**Which of the crystals of space group Cmmm that contain rhodium has the Young's modulus we need**

Among 14 crystals of space group Cmmm that contain rhodium, the aim was to find one whose Young's modulus is 148.86 GPa, give or take 4.00 GPa. Each candidate was calculated in turn with PET-OMat-S, using UPET.

From earlier calculations, the formation energy of each candidate is as follows:

```
candidate	formation energy (eV/atom)
Al6CoRh5	-0.9948
Al6CuPt3Rh2	-0.8780
CuAg2Rh	0.1978
Al3Rh5	-0.7429
Al6Co2Cu3Rh	-0.4738
YRhRu2Si2	-0.7769
Ti2Al2CoNiRh2	-0.7046
Cu3Rh	0.0324
Al6CoRh2Ru3	-0.7889
Co2PtRh	-0.0118
YRh2ReSi2	-0.7268
Al6NiRh2Ru3	-0.8164
Al8Ni5Cu2Rh	-0.5929
Al8CoNiRh2Ru4	-0.7630
```

Past results for crystals of space group Cmmm that contain rhodium show the formation energy and Young's modulus moving in opposite directions for the most part, with a higher formation energy generally meaning a lower Young's modulus. That shaped the order of the search. The search began with Al8CoNiRh2Ru4, giving 258.15 GPa. Being above the target, this pointed towards a higher formation energy, so I took Co2PtRh next, with a formation energy of -0.0118 eV/atom, and got 219.18 GPa. Too high, so I moved to a crystal with a higher formation energy, namely CuAg2Rh (0.1978 eV/atom), which gave 113.56 GPa. Going by a straight line through the last two results, the target should lie at a formation energy near 0.1277 eV/atom. I chose Cu3Rh (0.0324 eV/atom), the closest of those not yet tried, and got 150.66 GPa. This crystal fits the target, so no further candidates needed checking.